Tuning the mean nearest-neighbour distance of Sc3In2N5 (R-3m) by biaxial strain in the (0001) plane

Aim: the biaxial strain in the (0001) plane that brings the mean nearest-neighbour distance of Sc3In2N5 (R-3m) to 2.245 Å, within 0.002 Å. Method: PBEsol in VASP. I can run the calculations only at the following settings: -1.6, -0.8, 0, +0.8 and +1.6 %.

I begin with a run at +0.8 % and obtain 2.271 Å.

The last run left the value too high. Given that stretching a crystal usually moves its atoms apart, the next setting should be 0 %. With it I get 2.262 Å.

A straight line through the last two runs reaches the target at about -1.51 %. The nearest available setting is -1.6 %, which gives 2.244 Å.

That meets the target of 2.245 Å within the tolerance, and the search ends after three runs.

All runs described so far are summarized below in the order in which I carried them out.

| strain (%) | mean nearest-neighbour distance (Å) |
|---|---|
| 0.8 | 2.271 |
| 0 | 2.262 |
| -1.6 | 2.244 |